The question is which biaxial strain in the (001) plane gives Li (bcc) a strain normal to the plane of -3.039 %, within 0.300 %. Runs at several settings with rev-vdW-DF2 in VASP 6.6.1 answer it. For reference, the available settings are -1.6, -0.8, +0.8 and +1.6 %, and no others.

The first run, at -0.8 %, gives 1.837 %. The current value is too high. From physics, a crystal that is stretched in a plane usually gets thinner across it, so the search steps to +1.6 %. This gives -3.616 %. Between -0.8 % and +1.6 % the value passes the target, so +0.8 % is tried next and gives -2.057 %. Neither +0.8 % nor +1.6 % gives a result within the tolerance, although the target of -3.039 % lies between them and they are neighbours. The closer of the two is +1.6 %, at -3.616 %. Linear interpolation puts the target at about +1.30 %.